We want to know the biaxial strain in the (100) plane for which the band gap of B3PN2 (Imm2) comes to 1.47 eV within 0.02 eV. Calculations with HSE06, carried out in VASP, will tell us. The crystal structures used here had been relaxed beforehand with PBEsol. The calculations in this exercise can only be run at the following settings: 0, +1.2, +2.4 and +3.6 %.

At +1.2 %, where we start, the calculation gives 1.37 eV. Because the result is too low and a single run says nothing about the direction, we add a run at 0 %. The result is 1.48 eV. This result is within the tolerance, which completes the search.